Screen of crystals of space group Pmm2 by minimum direct gap

The target is a minimum direct gap of 1.2 eV, with a tolerance of 0.1 eV, among 8 crystals of space group Pmm2. Each candidate is calculated in turn with GLLB-SC in GPAW. Before these calculations, the crystal structures had been relaxed with rev-vdW-DF2. Known values of mean atomic mass for all candidates are listed here.

```
candidate,mean atomic mass (u)
W3MoTe8,139.02
Pb4TeSe2S,143.30
Al3B5N8,15.44
W3MoSe8,106.60
W3MoS8,75.33
W3MoSe4S4,90.97
Ga2B2AsN3,34.75
GaB3PN3,21.89
```

Within crystals of space group Pmm2, earlier results point to a smaller minimum direct gap for those with a higher mean atomic mass, in most cases. This serves as a guide in the search. A first calculation for GaB3PN3 yields a minimum direct gap of 2.8 eV. With the result too high, W3MoS8 follows, having a higher mean atomic mass of 75.33 u. It gives 1.9 eV. The last two results, joined by a straight line, point to a mean atomic mass near 116.89 u. Next is W3MoSe8, whose mean atomic mass of 106.60 u is the closest remaining. The result is 1.6 eV. Too high. The search turns to W3MoTe8, whose mean atomic mass of 139.02 u is higher, and finds 1.2 eV. This is the crystal that was looked for, so the search ends here.